Candidates among crystals of space group P2/m for a chosen volume per atom

The search covers 14 crystals of space group P2/m, and ends when a candidate with a volume per atom of 15.290 Å³, within 0.300 Å³, is found. Each r2SCAN calculation is done in the unnamed plane-wave code. The table below gives the known mean atomic mass of every candidate.

```
candidate    mean atomic mass (u)
In2Ag9Sn                      110
ZrSi3O8                        25
Ca3ZnCu2O6                     34
NaScZn4P4                      45
NaScZn4As4                     63
ZrTa2C3                        82
NaScZn4N4                      39
CuAuPd                        122
Ta3Ag                         163
ZrTiN2                         42
TiNbMo2                        83
CoNiIrRuSi8                    53
Li2YSbSe4                      68
TaNb2In                       120
```

In earlier results for crystals of space group P2/m, those with a higher mean atomic mass have mostly had a larger volume per atom. This trend, which holds for crystals of space group P2/m, is used to guide the choice.

1. The first candidate is In2Ag9Sn, with a volume per atom of 18.507 Å³.
2. Since this lies above the target, the next candidate is ZrTa2C3, with a lower mean atomic mass of 82 u. It gives 11.668 Å³.
3. A straight line through the last two results puts the target at a mean atomic mass of about 97 u. Of the candidates left, TiNbMo2 comes nearest (83 u), and it gives 16.266 Å³.

The search ended without a match. Going by the results so far and the rule that guided the search, the wanted crystal should have a mean atomic mass between 82 u and 83 u, but none of the untried candidates falls within that range. The closest result was that of TiNbMo2, at 16.266 Å³.